Among 15 crystals that contain oxygen, one with a density of 6.84 g/cm³ (tolerance 0.20 g/cm³) is sought. Candidates are calculated one after the other with SCAN+rVV10 in VASP.

The mean atomic mass of each candidate is already known and is listed in the following table.

```json
[
  {"candidate": "BaBiO3", "structure": "R-3", "mean atomic mass (u)": 78.86},
  {"candidate": "NaTaO3", "structure": "cubic perovskite", "mean atomic mass (u)": 50.39},
  {"candidate": "SrMnSO6", "structure": "P312", "mean atomic mass (u)": 30.07},
  {"candidate": "GaWBiO6", "structure": "P312", "mean atomic mass (u)": 62.06},
  {"candidate": "LiO", "structure": "P4_2/mmc", "mean atomic mass (u)": 11.47},
  {"candidate": "MgO", "structure": "CsCl type", "mean atomic mass (u)": 20.15},
  {"candidate": "Ti2FeNiO6", "structure": "R3", "mean atomic mass (u)": 30.63},
  {"candidate": "Cu2O", "structure": "Pn-3m", "mean atomic mass (u)": 47.70},
  {"candidate": "BaCaSn2O6", "structure": "P4/mmm", "mean atomic mass (u)": 51.08},
  {"candidate": "YAl3O6", "structure": "R3", "mean atomic mass (u)": 26.58},
  {"candidate": "TeO2", "structure": "Aea2", "mean atomic mass (u)": 53.20},
  {"candidate": "Ba2YSbO6", "structure": "Fm-3m", "mean atomic mass (u)": 58.13},
  {"candidate": "Ba2LuSbO6", "structure": "Fm-3m", "mean atomic mass (u)": 66.74},
  {"candidate": "CaSn2PbO6", "structure": "P4/mmm", "mean atomic mass (u)": 58.07},
  {"candidate": "La2AlInO6", "structure": "R-3", "mean atomic mass (u)": 51.56}
]
```

In earlier results for crystals that contain oxygen, crystals with a higher mean atomic mass were mostly found to have a higher density. This is taken into account when selecting the next candidate. For MgO, the first crystal calculated, the result is 3.77 g/cm³. Since the value is too low, the next candidate is La2AlInO6, with a higher mean atomic mass of 51.56 u. Its result is 6.94 g/cm³. It matches the target of 6.84 g/cm³ within the tolerance, and the search stops after two runs.